Finding the biaxial strain in the (001) plane at which TiSiO4 (F-43m) reaches a target mean nearest-neighbour distance

The question is which biaxial strain in the (001) plane gives TiSiO4 (F-43m) a mean nearest-neighbour distance of 1.6664 Å, with a tolerance of 0.0009 Å. WC calculations in GPAW settle it. The choice is limited to -1.5, 0, +1.5 and +3 %, since calculations are possible at these settings and at no others.

First, +3 %: the run gives 1.6691 Å. It is known that stretching a crystal usually moves its atoms apart. Because the current value is too high, the next run used 0 % and obtained 1.6608 Å. A straight line through the last two runs reaches the target at about +2.0 %. The nearest available setting, +1.5 %, gives 1.6648 Å. Between the adjacent settings +1.5 % and +3 % the result crosses 1.6664 Å, but neither lands within the tolerance, so no available setting fits. The nearest result is 1.6648 Å, from +1.5 %. A straight line through both results meets the target at roughly +2.1 %.